The volume per atom of NiRuSi4 (R-3m) depends on the pressure. Target: 13.591 Å³, tolerance 0.030 Å³. Each run is a SevenNet-0 calculation in SevenNet. The run grid is fixed at 0, 2, 4 and 8 GPa. Points between these settings cannot be run.

We begin at 0 GPa and get 14.306 Å³. It is known that pressure lowers the volume per atom. The value is too high, so 4 GPa is the next setting. It gives 13.932 Å³.

A linear estimate puts the target near 7.6 GPa. The run at 8 GPa, the nearest available, gives 13.609 Å³. The target was 13.591 Å³. This result is within the tolerance, so the search stops.